**Share of S replaced by Br needed for a target maximum gap near the Fermi level of As2S3 (P2_1/c)**

For As2S3 (P2_1/c), the maximum gap near the Fermi level depends on the share of S replaced by Br. Runs with r2SCAN+D3(BJ)-ATM in the unnamed plane-wave code find the share of S replaced by Br that gives 2.17 eV, within 0.06 eV. Calculations can be done at 0, 2.78, 4.17 and 8.33 % and at no other setting.

The search starts at 2.78 %. The result is 1.37 eV.

This is too low. The direction is not yet known, so a second run is made at 0 %. It gives 2.17 eV.

The target 2.17 eV is met within the tolerance. The search ends here.